Crystals of space group R3 that contain oxygen: screening for a target minimum direct gap

We search 8 crystals of space group R3 that contain oxygen for one with a minimum direct gap of 3.5 eV, within 0.1 eV, and calculate the minimum direct gap with G0W0@PBE in VASP 6.6.1 for one candidate at a time. All structures have already been relaxed with PBEsol, and we use them as they are.

The following table gives the known mean atomic mass for each candidate.

```
candidate	mean atomic mass (u)
Na2TiMoO6	28.6
Li2TaNbO6	38.4
ZnCdSi2O6	33.0
LaScAl2O6	33.4
ZnCdGe2O6	41.9
Li2BiSbO6	44.1
ZnCdSn2O6	51.1
Na2HfMoO6	41.6
```

Among crystals of space group R3 that contain oxygen, a higher mean atomic mass mostly goes with a smaller minimum direct gap, according to earlier results. The search uses this to pick candidates.

For Li2TaNbO6, the first candidate, we get 5.1 eV. To bring the value down, we take Li2BiSbO6, a crystal with a higher mean atomic mass of 44.1 u. The result is 2.4 eV. By linear estimate from the last two results, the target lies near a mean atomic mass of 41.8 u. The closest remaining candidate, ZnCdGe2O6 at 41.9 u, gives 3.7 eV. The search ends without a match. The results so far and the rule that guides the search place the wanted crystal at a mean atomic mass between 41.9 u and 44.1 u, but none of the untried candidates falls in that range. The closest result is that of ZnCdGe2O6, at 3.7 eV.